# A search among crystals that contain nickel for a prescribed minimum direct gap

Sequential PBE calculations in CP2K are used to identify, among 10 crystals that contain nickel, a crystal with a minimum direct gap of 1.032 eV within 0.060 eV. Crystal structures were relaxed beforehand with PBEsol. Known values of mean atomic mass for all candidates are as follows.

| candidate | mean atomic mass (u) |
|---|---|
| Zr2NiPtSn2 (R3m) | 112 |
| NiCO3 (R-3c) | 24 |
| Cs4NiPdSb4 (C2/m) | 118 |
| Hf2NiPtSn2 (R3m) | 141 |
| Zr4Hf2Ni3Pt3Ge6 (P-4m2) | 107 |
| K2NiF6 (Fm-3m) | 28 |
| NiF2 (P4_2/mnm) | 32 |
| NiF2 (rutile) | 32 |
| Cs2NiF6 (Fm-3m) | 49 |
| Ti2NiPtSn2 (R3m) | 98 |

Previous results for crystals that contain nickel establish a tendency for the minimum direct gap to be smaller where the mean atomic mass is higher. The search makes use of this.

The first calculation, for NiF2 (rutile), yields 1.669 eV. The next candidate, Ti2NiPtSn2, has a higher mean atomic mass of 98 u, chosen because the last result was too high. Its result is 1.040 eV. Ti2NiPtSn2 meets the target with 1.040 eV (target 1.032 eV), after two runs.